## Screening of crystals of space group I-4m2 that contain oxygen by elastic constant C13

Calculations with MACE-MPA-0 in MACE were performed for one candidate at a time, in order to identify among 9 crystals of space group I-4m2 that contain oxygen one whose elastic constant C13 is 178.90 GPa, within 2.00 GPa. The volume per atom of each candidate, as known from earlier calculations, is listed in the following table.

```json
[
  {"candidate": "TaNbB2O8", "volume per atom (Å³)": 9.133},
  {"candidate": "LuNbSi2O8", "volume per atom (Å³)": 11.170},
  {"candidate": "ZrNbSi2O8", "volume per atom (Å³)": 11.110},
  {"candidate": "NaLiLu2O4", "volume per atom (Å³)": 12.461},
  {"candidate": "SnSbO4", "volume per atom (Å³)": 14.928},
  {"candidate": "YTaGe2O8", "volume per atom (Å³)": 12.298},
  {"candidate": "MgZn4O5", "volume per atom (Å³)": 12.380},
  {"candidate": "ScTaSi2O8", "volume per atom (Å³)": 10.755},
  {"candidate": "NbAlSiGeO8", "volume per atom (Å³)": 10.521}
]
```

The selection was guided by earlier results for crystals of space group I-4m2 that contain oxygen, in which a larger volume per atom is mostly accompanied by a lower elastic constant C13. For SnSbO4, the first candidate, the calculation gave 101.40 GPa. As the value fell short of the target, ScTaSi2O8, whose volume per atom is smaller at 10.755 Å³, was calculated next and gave 134.89 GPa. Too low a result led to the choice of a crystal with a smaller volume per atom, namely TaNbB2O8 (9.133 Å³), which yielded 178.03 GPa. The result matches the target of 178.90 GPa, and the search among the crystals was ended.